Reaching a target maximum zone-centre phonon frequency without LO shift in SiC (wurtzite) through the biaxial strain in the (10-10) plane

The question is at which biaxial strain in the (10-10) plane the maximum zone-centre phonon frequency without LO shift of SiC (wurtzite) reaches 852.81 cm⁻¹, within 3.00 cm⁻¹. I answered it with PET-MAD-S 1.6 calculations in UPET. We can run the calculations at -1.2, 0, +1.2 and +2.4 % and at no other setting.

I started at 0 %, which gives 828.08 cm⁻¹. That is too low, and one run does not show which way to go, so the second run is at +2.4 %. It gives 794.95 cm⁻¹. A straight line through the last two runs reaches the target at about -1.8 %. The nearest available setting is -1.2 %, which gives 850.84 cm⁻¹. This is close enough to 852.81 cm⁻¹, and the search ends after three runs.